We want the pressure at which Al2O3 (R-3c) has a volume per atom of 8.55 Å³, give or take 0.03 Å³. The runs below use PBEsol in VASP 6.6.1. The choice is limited to 0, 5, 10, 15 and 20 GPa, so any answer has to be one of those.

I started at 20 GPa, which gives 7.98 Å³. The value so far is too low. Since pressure lowers the volume per atom, the next setting to try is 15 GPa, and that gives 8.11 Å³. Fitting a straight line to the last two runs suggests -1.9 GPa. The closest setting on offer is 0 GPa, and the result is 8.56 Å³. That is within the tolerance, so the search stops here.